Which of 10 crystals that contain magnesium has a minimum direct gap of 1.20 eV, within 0.20 eV? The minimum direct gap is calculated for one candidate at a time with rVV10 in VASP. Before these calculations, the structures had been relaxed with a different method, PBEsol. Each candidate's mean atomic mass is already known. The table below lists these values.

```
candidate           mean atomic mass (u)
MgSc2O4 (spinel)                    25.5
Mg2SnO4 (spinel)                    33.0
MgSc2S4 (spinel)                    34.6
MgZnSn2O6 (R3)                      42.3
MgS2 (R-3m)                         29.5
MgZnSe2 (P6_3mc)                    61.9
MgF2 (rutile)                       20.8
MgSc2Se4 (spinel)                   61.4
Mg2CdO3 (Immm)                      34.8
K2MgCl2F2 (I4/mmm)                  30.2
```

Among crystals that contain magnesium, a higher mean atomic mass has mostly gone with a smaller minimum direct gap in earlier results. This trend guides the choice of candidates.

Starting with MgZnSn2O6, the calculated minimum direct gap is 2.03 eV. To bring the value down, the next candidate should have a higher mean atomic mass. The choice is MgSc2Se4, at 61.4 u, which gives 1.01 eV. With this result inside the tolerance, the crystal is identified, and the workflow stops after two runs.